### Searching over the biaxial strain in the (0001) plane for a wanted volume per atom of Ti4Al2CN (P-3m1)

The volume per atom of Ti4Al2CN (P-3m1) depends on the biaxial strain in the (0001) plane. We look for the biaxial strain in the (0001) plane that gives 13.81 Å³, within 0.02 Å³. For this we run PET-OMat-S calculations in UPET. Settings in between cannot be run. The allowed settings are 0, +0.75, +1.5 and +2.25 %.

We start at 0 %. The result is 13.65 Å³. So far the result is too low. Since stretching a crystal usually gives it more volume, we move to +0.75 %. The result is 13.80 Å³. This result matches 13.81 Å³ within the tolerance. So the search is complete.